Among 14 crystals that contain gallium, which one has a volume per atom of 25.3 Å³ to within 0.7 Å³? We calculate the volume per atom with r2SCAN in VASP 6.6.1, taking one candidate at a time. Before the search begins, the mean atomic mass is known for all candidates. The values are listed below.

| candidate | structure | mean atomic mass (u) |
|---|---|---|
| Ga3As2P | Cc | 65.00 |
| YGaBN3 | P3m1 | 35.24 |
| MgGa2SiAs4 | I-42m | 61.44 |
| GaInO3 | P6_3/mmc | 46.51 |
| Ga3InAsN3 | Amm2 | 55.12 |
| Sc3Ga2InN6 | C2/c | 39.43 |
| ZnGa2GeO6 | P4/mmm | 37.34 |
| Ga4Bi2SbP | I-42m | 106.20 |
| AlGa2Sb3 | C2/m | 88.62 |
| Ga2Te2Se | Cc | 94.72 |
| GaAs | zinc blende | 72.32 |
| MgGa2Se4 | I-42m | 68.52 |
| GaIn2SbP2 | P3m1 | 80.51 |
| AlGa5Sb4As2 | C2 | 84.37 |

We know from earlier results that, within crystals that contain gallium, a higher mean atomic mass usually comes with a larger volume per atom, and we let this guide the choice.

1. The search opens with MgGa2SiAs4, which gives 23.1 Å³.
2. Too low. Following the rule of thumb, we move to a higher mean atomic mass and calculate MgGa2Se4 (68.52 u), which gives 25.3 Å³.

This value lies within the tolerance of the target, so this crystal is the one we were looking for.